The task is to find the pressure at which ZrTiO4 (I4_1md) has a minimum optical phonon frequency of 57.0 cm⁻¹, within 2.0 cm⁻¹. The runs use PBEsol in VASP 6.6.1. The setting must be one of 0, 3, 6 and 9 GPa, as no other runs are possible.

A first calculation at 0 GPa yields 76.3 cm⁻¹. Result of the first run: too high, at an extreme setting. That leaves the settings on one side only. Next: 3 GPa, which gives 69.5 cm⁻¹. A straight line through the last two runs reaches the target at about 8.5 GPa. The nearest available setting is 9 GPa, which gives 43.7 cm⁻¹. By a linear estimate from the last two runs, the target lies near 5.9 GPa. The closest setting available, 6 GPa, gives 58.4 cm⁻¹. That result is close enough to the target of 57.0 cm⁻¹, and the search stops after four runs.